# Selecting one of the crystals of space group Fm-3m that contain oxygen by its elastic constant C12

The aim is to find, among 10 crystals of space group Fm-3m that contain oxygen, one whose elastic constant C12 is 85.46 GPa within 2.00 GPa. Candidates are done one at a time, with SevenNet-0 in SevenNet 0.13.0. Earlier calculations give the mean nearest-neighbour distance for each candidate. They are listed below.

| candidate | mean nearest-neighbour distance (Å) |
|---|---|
| Ba2ZrTaO6 | 2.24 |
| SrTi2PbO6 | 2.14 |
| CaSb2O6 | 2.06 |
| Ba2TiTaO6 | 2.21 |
| SrTi2SnO6 | 2.14 |
| HfTiPb2O6 | 2.17 |
| Sr6SnPbO2 | 2.82 |
| BaCaSn2O6 | 2.24 |
| BaSrNb2O6 | 2.23 |
| Ca2MgSO6 | 1.93 |

The candidates are crystals of space group Fm-3m that contain oxygen. In earlier results for such crystals, a larger mean nearest-neighbour distance mostly went with a lower elastic constant C12. This rule guides the search.

First comes Ca2MgSO6, with an elastic constant C12 of 115.40 GPa.

The result lies above the target. Next is Ba2TiTaO6, with a larger mean nearest-neighbour distance of 2.21 Å. It gives 105.24 GPa.

Joining the last two results with a straight line gives a target mean nearest-neighbour distance of about 2.76 Å. Next is Sr6SnPbO2, the closest left at 2.82 Å. It gives 32.08 GPa.

The value is too low. So the next pick is Ba2ZrTaO6, whose mean nearest-neighbour distance is smaller, at 2.24 Å. It gives 85.55 GPa.

This crystal is the one sought. No further candidates need checking.